### Finding the strain along [010] under uniaxial stress that gives HfTiNb2N4 (P2/m) a chosen mean nearest-neighbour distance

Here we search for one setting. What strain along [010] under uniaxial stress brings the mean nearest-neighbour distance of HfTiNb2N4 (P2/m) to 2.1626 Å? We accept any result within 0.0003 Å. The runs use VASP with PBEsol. We can only run the calculation at a fixed set of settings. These are -2, -1, 0, +1 and +2 %.

Our starting point is -1 %. There the value is 2.1581 Å.

So far the value is too low. Since stretching a crystal usually moves its atoms apart, the search moves to 0 %. That run gives 2.1605 Å.

From a straight line through the last two results, we expect the target near +0.9 %. The nearest setting on offer is +1 %. There we get 2.1617 Å.

Fit a straight line to the last two points. The target falls at roughly +1.7 %. So we run at +2 %, the nearest setting. We get 2.1625 Å.

This is close enough to the target of 2.1626 Å. We stop here.